We search 13 crystals of three elements for one with a density of 10.2 g/cm³, within 0.3 g/cm³, and calculate each candidate in turn with r2SCAN in the unnamed plane-wave code.

The following table gives the mean atomic mass, known in advance, for each candidate.

| candidate | structure | mean atomic mass (u) |
|---|---|---|
| Pt4BiSb7 | R3 | 153.47 |
| ZrTaCu | I4mm | 111.91 |
| LaAl2Sb2 | P-3m1 | 87.28 |
| RbK2Bi | Heusler | 93.16 |
| GeSn4Te5 | R-3m | 118.55 |
| ScVMo2 | P2/m | 71.95 |
| Al3As2P | I-4m2 | 43.63 |
| LaInPt | P-62m | 149.60 |
| Zr4Si7Ge | Cm | 52.84 |
| TmInAu2 | Heusler | 169.42 |
| ZrHfO4 | R-3m | 55.62 |
| MnAlNi2 | Heusler | 49.83 |
| Si7Ge4Pb | Cm | 57.86 |

Earlier results for crystals of three elements suggest a rule of thumb. If the mean atomic mass is higher, the density is mostly higher as well, and this steers the search.

The first candidate is Al3As2P, and its density comes out as 3.3 g/cm³. Since the value is too low, we try Pt4BiSb7, which has a higher mean atomic mass (153.47 u). It gives 10.9 g/cm³. From the last two points, a straight line gave about 143.35 u for the mean atomic mass at the target. LaInPt, with 149.60 u, was nearest among those left and gave 10.4 g/cm³. This crystal meets the target of 10.2 g/cm³, so the search ends after three runs.